The question was at which biaxial strain in the (0001) plane the Fermi velocity of RhRu3 (P-6m2) reached 5.301 ×10⁵ m/s, within 0.006 ×10⁵ m/s. It was answered with PBE calculations in VASP. Runs were available for -1.5, -1, -0.5 and 0 %, and only for these.

The search began at 0 %, which gave 5.187 ×10⁵ m/s. The first run used a setting at one end of the range and gave a value that was too low. The search therefore moved to the only side left and tried -1 %, which gave 5.268 ×10⁵ m/s.

Taking a straight line through the previous two runs, the target lay at about -1.41 %. -1.5 % was the nearest setting available and gave 5.299 ×10⁵ m/s. This lay close enough to 5.301 ×10⁵ m/s, and the search was ended after three runs.